The question is at which biaxial strain in the (0001) plane the mean nearest-neighbour distance of ZrTe2 (CdI2 type) comes to 2.8662 Å, within 0.0009 Å. It was answered by calculations with LDA using CP2K 2026.2. No settings other than -0.75, 0, +0.75 and +1.5 % can be used in the calculations.

The calculation at 0 %, the first of the series, gave 2.8644 Å.

Because stretching a crystal usually moves its atoms apart, a value that is too low indicates on which side the next setting should lie. Accordingly, +0.75 % was tried, with a result of 2.8690 Å. No setting was found to meet the target. Results for 0 % and +0.75 %, which are adjacent among the available settings, enclose 2.8662 Å, yet both lie outside the tolerance. Linear interpolation places the target near +0.29 %. The closest result, 2.8644 Å, was obtained for 0 %.